Which of 13 crystals of space group Pnma has a minimum optical phonon frequency of 168.0 cm⁻¹, within a tolerance of 0.8 cm⁻¹? To answer this, the minimum optical phonon frequency of individual candidates is calculated in turn with PBE+D3(BJ) in VASP. Previous calculations have established the mean nearest-neighbour distance of each candidate. The table below presents these values.

| candidate | mean nearest-neighbour distance (Å) |
|---|---|
| SbSeBr | 2.76 |
| SbOF | 2.02 |
| BaCl2 | 3.12 |
| BiSI | 2.82 |
| SbBrO | 2.34 |
| Sb2S3 | 2.54 |
| BaI2 | 3.49 |
| Sb2Te3 | 2.91 |
| BiSBr | 2.77 |
| AsPO4 | 1.59 |
| AlHO2 | 1.37 |
| Sb2Se3 | 2.69 |
| BiSCl | 2.73 |

As earlier results for crystals of space group Pnma show, those with a larger mean nearest-neighbour distance mostly have a lower minimum optical phonon frequency, and this relationship informs the order in which candidates are examined.

Starting with SbSeBr, the calculated minimum optical phonon frequency is 25.0 cm⁻¹. The result is below the target, which points to a crystal with a smaller mean nearest-neighbour distance. For AlHO2, with a mean nearest-neighbour distance of 1.37 Å, the value obtained is 168.2 cm⁻¹. The deviation from the target lies within the tolerance. This crystal is accordingly the one sought, found after two runs.